Here we search for an elastic constant C11 of 537.38 GPa, within 20.00 GPa, among 12 crystals of two elements. Candidates are calculated one at a time with PW91 in Quantum ESPRESSO 7.5.

The table below lists the volume per atom for each candidate, taken from earlier calculations.

```
candidate   structure  volume per atom (Å³)
AlAs         wurtzite                 23.49
CoSi2        fluorite                 12.86
LaIn3      Cu3Au type                 27.58
YBi         rock salt                 31.67
InN         rock salt                 12.96
HfN         rock salt                 11.71
InP          wurtzite                 26.46
AlSb         wurtzite                 30.02
ZrN         rock salt                 12.12
YIn3       Cu3Au type                 25.19
YS          rock salt                 21.14
YN          rock salt                 14.73
```

For crystals of two elements, a larger volume per atom mostly goes with a lower elastic constant C11, according to earlier results. This helps us decide which candidate to try.

We start with YS. Its elastic constant C11 is 227.85 GPa.

Since we are below the target, we move to a smaller volume per atom and try HfN, with a volume per atom of 11.71 Å³. This gives 587.28 GPa.

Fitting a straight line through the last two results, the target lies near a volume per atom of 13.02 Å³. So we try InN, with a volume per atom of 12.96 Å³, and obtain 249.94 GPa.

The last two results, joined by a straight line, point to a volume per atom of about 11.89 Å³. Among those left, ZrN is closest at 12.12 Å³. It gives 534.88 GPa.

That is close enough to the target of 537.38 GPa, so the search ends with this crystal after four runs.